This memo reports a search for the share of Sc replaced by Al at which Sc5InN6 (C2/m) has a band gap of 3.4 eV, to within 0.1 eV. All runs use PBEsol in SIESTA. Before these calculations, all structures were relaxed using r2SCAN. Only the following settings can be checked: 0, 40, 60, 80 and 100 %.

Starting at 0 % yields 0.5 eV.
Run one was made at the end of the range and returned too low a value. That leaves settings on one side only. 60 % comes next and gives 2.0 eV.
Since the last step moved toward the target without reaching it, the next run is at 80 %. Result: 2.3 eV.
Not far enough yet. At 100 %, one step further, the result is 3.3 eV.
That is within tolerance of the target, so the search stops here.